Search over pressure for a target lattice parameter a in In4Se2SI (Cm)

Using rev-vdW-DF2 in VASP 6.6.1, we searched for the pressure that brings the lattice parameter a of In4Se2SI (Cm) to 11.00 Å, with a tolerance of 0.04 Å. The set of settings we were able to run comprises 0, 1, 2 and 4 GPa and nothing else.

At 1 GPa, the first calculation returned 11.21 Å. The value obtained so far was too high, and since pressure usually shortens the lattice parameters, the search moved to 2 GPa, which gave 10.97 Å. Since this is within the tolerance, the search was complete. An interpolation between the runs puts the setting for exactly 11.00 Å at roughly 1.88 GPa.